Which of 15 sheets that contain oxygen has an electron affinity of 6.054 eV, within 0.200 eV? The electron affinity is calculated with PBE+D3(BJ) in GPAW 26.7.0, one candidate at a time.

Values of band gap from earlier calculations are available for all candidates and are shown in the following table.

| candidate | form | band gap (eV) |
|---|---|---|
| Sn2PbO3 | 2 layers | 1.039 |
| NiO2 | 4 layers | 0.923 |
| V2MoSiO10 | 2 layers | 1.776 |
| AlHO2 | single layer | 4.273 |
| Ge2CO2 | 3 layers | 1.482 |
| Hg2SiO4 | single layer | 2.795 |
| AsPO4 | single layer | 4.371 |
| Si2CO2 | 3 layers | 2.680 |
| ZrHfO4 | single layer | 4.458 |
| AlClO | single layer | 5.894 |
| AlOF | 3 layers | 5.576 |
| ZrP2H2O6 | single layer | 4.337 |
| PtO2 | turned 180°, O over O | 1.546 |
| SbPO4 | 2 layers | 4.075 |
| YIO | 2 layers | 3.485 |

Earlier results show a trend for sheets that contain oxygen. Those whose band gap is larger mostly have a smaller electron affinity, and this guides the selection.

Candidate 1, Hg2SiO4, yields 3.823 eV. Since the value is below the target, the next candidate has a smaller band gap: NiO2 at 0.923 eV, giving 7.006 eV. A linear estimate from the last two results points to a band gap near 1.483 eV. The closest remaining candidate is Ge2CO2, at 1.482 eV, with 5.954 eV. The search therefore ends: this is the crystal sought.